Among 12 crystals of space group R32, a crystal with a density of 6.562 g/cm³, within 0.200 g/cm³, is sought. Calculations with optB88-vdW in SIESTA are carried out for one candidate after another. The mean atomic mass of each candidate is already known and is listed below.

```
candidate	mean atomic mass (u)
BaSc2B2O7	30
YAlO3	33
SrHfAl2O6	42
LuAlO3	50
SrZrAl2O6	33
LaScAl2O6	33
AlInO3	38
Y2SnPbO6	60
Y2ZrPbO6	57
BaAl2B2O7	27
LaAl2BiO6	50
Y2TiPbO6	53
```

A trend known from earlier results for crystals of space group R32 was used: a higher mean atomic mass mostly goes with a higher density.

The search begins with YAlO3, which gives 4.659 g/cm³.

With the result too low, LuAlO3 is taken next, as its mean atomic mass of 50 u is higher. It gives 7.327 g/cm³.

A straight line through the last two results puts the target at a mean atomic mass of about 45 u. Of the remaining candidates, SrHfAl2O6 comes closest with 42 u, and it gives 6.603 g/cm³.

The target 6.562 g/cm³ is thereby met, so this crystal was taken as the one looked for.